Screening crystals of space group P4/mmm by bulk modulus

We screen 11 crystals of space group P4/mmm for a bulk modulus of 284 GPa, with a tolerance of 9 GPa. Each calculation uses PET-OMAD-S in UPET 0.3.1 and treats a single candidate. Earlier calculations give the volume per atom of each candidate, as listed below.

| candidate | volume per atom (Å³) |
|---|---|
| Al5Ag3 | 16.25 |
| K2NiCl4 | 27.81 |
| Sr2CuCBr | 22.25 |
| WMo | 15.52 |
| Ba2TiMoO6 | 12.76 |
| AlCuAgPt | 14.25 |
| Ti2TaAl5 | 15.72 |
| GaAlAs2 | 18.34 |
| Y6SiPbC2 | 22.17 |
| TaCo2Ir | 12.68 |
| LuTiH4 | 8.40 |

The choice of candidates follows a trend in earlier results for crystals of space group P4/mmm. There, a larger volume per atom mostly comes with a lower bulk modulus.

We compute GaAlAs2 first and obtain 78 GPa. This falls short of the target. The next candidate has a smaller volume per atom. We choose TaCo2Ir, with 12.68 Å³, which yields 282 GPa. The search is complete after two runs, as this crystal meets the target within the tolerance.